Matching a prescribed maximum zone-centre phonon frequency without LO shift within a set of crystals of three elements

Which of 10 crystals of three elements has a maximum zone-centre phonon frequency without LO shift of 484.3 cm⁻¹, within 10.0 cm⁻¹? We calculate maximum zone-centre phonon frequency without LO shift for one candidate at a time, at the MACE-MPA-0 level with MACE 0.3.16.

As a starting point, the table below gives the volume per atom of each candidate from earlier calculations.

| candidate | structure | volume per atom (Å³) |
|---|---|---|
| AlNi2W | Heusler | 12.872 |
| NiPt3Si4 | I4mm | 13.819 |
| InCuAg | P3m1 | 17.628 |
| Fe3Ni2Pt | C2/m | 12.340 |
| Fe3PO7 | R3m | 12.339 |
| TaNbSe5 | P2/m | 29.508 |
| GaIn2Te3 | C2/m | 29.369 |
| ScNiBi | half-Heusler | 20.466 |
| Fe4Co3Pt | Cmmm | 12.336 |
| ZrTaSi | Pnma | 17.859 |

The choice of candidates relies on a trend from earlier results for crystals of three elements: a larger volume per atom mostly goes with a lower maximum zone-centre phonon frequency without LO shift. For Fe3PO7, the first candidate, the calculated maximum zone-centre phonon frequency without LO shift is 928.0 cm⁻¹. Next is GaIn2Te3, whose volume per atom of 29.369 Å³ is larger. Its result is 111.8 cm⁻¹. Linear estimation from the latest pair suggests a volume per atom near 21.597 Å³, so ScNiBi (20.466 Å³) is next, yielding 212.7 cm⁻¹. A smaller volume per atom is needed, and Fe3Ni2Pt (12.340 Å³) is calculated next, returning 235.1 cm⁻¹. The search concluded without a match. Based on the results obtained and the rule guiding the selection, the desired crystal should have a volume per atom between 12.339 Å³ and 12.340 Å³, yet none of the remaining untried candidates falls within this range. The closest computed value, 235.1 cm⁻¹, was found for Fe3Ni2Pt.